Finding the thickness of a film with (10-10) faces that gives CdS (wurtzite) a target band gap

At what thickness of a film with (10-10) faces does CdS (wurtzite) reach a band gap of 1.273 eV, to within 0.020 eV? To find out, we run PBE+D3 calculations in GPAW 26.7.0 at several settings. The structures used here were relaxed beforehand with PBE. Calculations are possible at 7.3, 10.9, 14.5 and 18.2 Å, and at no other settings.

To begin, we calculate at 10.9 Å. The result is 1.429 eV. That is too high, and one run does not tell us which way to go, so we try 14.5 Å next. It gives 1.335 eV. The direction is right and the step was too short. Going on to 18.2 Å, we get 1.273 eV. This is within the tolerance of the target, so the search stops here.